I want to know at which pressure the lattice parameter a of Mg2CdGe3O6 (Cm) comes to 12.94 Å, within 0.03 Å. To find out, I run PET-OMAD-S calculations in UPET. The settings at which I am able to carry out runs are 0, 3, 6 and 9 GPa.

My first run is at 0 GPa. The result is 13.48 Å.

My result is too high at this point. Since pressure usually shortens the lattice parameters, the next setting should be 3 GPa. It gives 13.32 Å.

If I draw a straight line through the last two results, it meets the target near 10.1 GPa. I run the closest available setting, 9 GPa, and obtain 12.94 Å.

This is within the tolerance, so the search ends here.